Looking through crystals of space group F222 that contain germanium for a crystal with a given density

Among 15 crystals of space group F222 that contain germanium, we look for a density of 6.521 g/cm³, give or take 0.200 g/cm³. The candidates are calculated one after another using MACE-MPA-0 in MACE 0.3.16.

For every candidate, the mean atomic mass is already known and listed here.

| candidate | mean atomic mass (u) |
|---|---|
| VSiGe | 50.55 |
| TiSiGe | 49.53 |
| TaSiGe | 93.89 |
| Si3GeSn2 | 65.72 |
| HfTiSi2Ge2 | 71.30 |
| VWGe4 | 87.55 |
| TiTaGe4 | 86.56 |
| ScVGe4 | 64.40 |
| Si3GePb2 | 95.21 |
| ZrTiSi2Ge2 | 56.75 |
| TiVGe4 | 64.89 |
| NbNiSi2Ge2 | 58.84 |
| TiVSi2Ge2 | 50.04 |
| ScTaGe4 | 86.07 |
| ZrNiSi2Ge2 | 58.56 |

For crystals of space group F222 that contain germanium, earlier results suggest a simple guide: a higher mean atomic mass usually comes with a higher density. Our first calculation is for TiVSi2Ge2, and it gives a density of 5.800 g/cm³. We need to go up, so we try a higher mean atomic mass: NbNiSi2Ge2 at 58.84 u, which gives 6.702 g/cm³. NbNiSi2Ge2 gives 6.702 g/cm³, which meets the target of 6.521 g/cm³. We needed two runs to get there.